### Biaxial strain in the (0001) plane required for a target volume per atom in Si4Sn (R3m)

The question is which biaxial strain in the (0001) plane brings the volume per atom of Si4Sn (R3m) to 22.99 Å³, within 0.05 Å³. Calculations with PBEsol in the unnamed plane-wave code answer it. The available settings are limited to -0.75, 0, +0.75 and +1.5 %.

Run 1 at 0 % yields 22.62 Å³.

The last result was too low. Given that stretching a crystal usually gives it more volume, +1.5 % is chosen next. It yields 23.14 Å³.

The last two runs, joined by a straight line, put the target near +1.07 %. The run at +0.75 %, the closest setting available, gives 22.88 Å³.

No setting meets the tolerance. The target 22.99 Å³ lies between the results of the neighbouring settings +0.75 % and +1.5 %, but neither is close enough. The closest is +0.75 %, at 22.88 Å³. Linear interpolation between the two reaches the target at about +1.07 %.